### Finding a target formation energy within crystals of space group P-1

Among 14 crystals of space group P-1, I search for a formation energy of -1.96 eV/atom within 0.10 eV/atom, using LDA in VASP for one candidate after another. Earlier calculations provide the volume per atom for each candidate, as follows.

```
candidate,volume per atom (Å³)
HfSiGePbO8,10.6
Pb2SeS,26.3
Si5Pb,22.3
CsZnBP2O8,13.6
HfWSiGeO8,10.0
Al5Cu2,14.3
Ca4HfSn3O12,12.1
HfSiGeSnO8,10.2
Ca4Hf3SnO12,12.1
HfGe2SnO8,10.6
HfGeSn2O8,11.3
WSe3,22.0
Sn3Se2S4,22.8
ZrHfSiGeO8,10.4
```

For crystals of space group P-1, a larger volume per atom has mostly gone with a higher formation energy in earlier results, and this guided my choice.

For Ca4Hf3SnO12, the first candidate, I get -3.55 eV/atom. The result is too low. I move to a larger volume per atom and try WSe3 (22.0 Å³), which gives -0.09 eV/atom. Too high, so next comes CsZnBP2O8 with a smaller volume per atom of 13.6 Å³, giving -2.58 eV/atom. Drawing a straight line through the last two results, I expect the target at a volume per atom of about 15.7 Å³. Al5Cu2, with 14.3 Å³, is nearest and gives -0.10 eV/atom. The search ends here with no match. Judging by what I have computed and by the rule I followed, the volume per atom should lie between 13.6 Å³ and 14.3 Å³. Among the candidates I have not yet tried, none lies there. Of all the crystals I did compute, CsZnBP2O8 came closest, with -2.58 eV/atom.